The biaxial strain in the (0001) plane that gives GaIn4As2P3 (R3m) a chosen volume per atom

The aim is to find the biaxial strain in the (0001) plane at which the volume per atom of GaIn4As2P3 (R3m) reaches 26.6 Å³, within 0.1 Å³. Calculations with PET-MAD-S 1.6 in UPET answer this. Only the settings -2.4, -1.2, 0, +1.2 and +2.4 % were available for the runs.

At -2.4 %, the calculation yields 24.8 Å³. The result so far is too low. It is known that stretching a crystal usually gives it more volume. The next run therefore uses -1.2 %. It gives 25.2 Å³.

The last two runs suggest, on a straight line, a setting of about +3.0 %. The closest available choice is +2.4 %, which gives 26.6 Å³. This is close enough to the target value of 26.6 Å³. The search therefore ends.